**Screening crystals that contain copper by density**

The question here is which of 16 crystals that contain copper has a density of 13.071 g/cm³, within 0.300 g/cm³. We calculate the density for one candidate at a time, using revPBE in SIESTA.

The table below lists the mean atomic mass of each candidate, which is already known.

| candidate | structure | mean atomic mass (u) |
|---|---|---|
| CuCl | zinc blende | 49 |
| ZnCuO2 | R3m | 40 |
| CuAgIrRu | P3m1 | 116 |
| CsCuF2 | R-3m | 59 |
| Ni3Cu2AgBi2 | Pmm2 | 104 |
| Ta2Cu | P4/mmm | 142 |
| TiCu | P4/nmm | 56 |
| AlNiCu2 | F-43m | 53 |
| AlCu2Ru | F-43m | 64 |
| Al8Cu6IrRu | Cmmm | 56 |
| CuS | P6_3/mmc | 48 |
| Cu3Pt | Cu3Au type | 96 |
| InCu3O2 | Pmma | 56 |
| CuPbOF | P4/nmm | 76 |
| Al2Cu | CdI2 type | 39 |
| AlCu | R-3m | 45 |

For crystals that contain copper, earlier calculations show that the density is mostly higher where the mean atomic mass is higher. We made use of this trend when choosing candidates.

First we calculate CuPbOF and obtain 8.581 g/cm³. Since the value is too low, the next choice is CuAgIrRu, with a higher mean atomic mass of 116 u. Its result is 13.004 g/cm³. This crystal therefore meets the requirement, which completes the search after two runs.